Which strain along [110] under uniaxial stress gives KNiF3 (cubic perovskite) the desired volume per atom

The goal is a volume per atom of 13.19 Å³ for KNiF3 (cubic perovskite), within 0.01 Å³. We vary the strain along [110] under uniaxial stress and calculate with PBE in Quantum ESPRESSO. Calculations are available only at -2.4, -1.2, 0, +1.2 and +2.4 %.

Run one uses -1.2 % and gives 13.27 Å³. The current result is too high. It is known that stretching a crystal usually gives it more volume. The search therefore moves to -2.4 %, which gives 13.19 Å³. This value is close enough to 13.19 Å³. The search is complete after two runs.